Protocol: setting the minimum direct gap of AlCuO2 (R-3m) through the biaxial strain in the (0001) plane

We look for the biaxial strain in the (0001) plane that brings the minimum direct gap of AlCuO2 (R-3m) to 2.63 eV within 0.01 eV, calculating with WC in SIESTA 5.4.2. The possible settings for a run are limited to -1.6, -0.8, 0, +0.8 and +1.6 %, so the answer has to be found among these values.

At +1.6 %, the starting point, the calculation gives 2.70 eV. The value obtained at the extreme setting used first is too high. This leaves only the settings on one side to be examined, beginning with 0 %, for which the calculation gives 2.65 eV. A linear estimate from the last two points puts the target near -0.64 %, so the run is made at -0.8 %, the closest setting available, and gives 2.63 eV. With this the target of 2.63 eV is met within the tolerance, and the search is complete.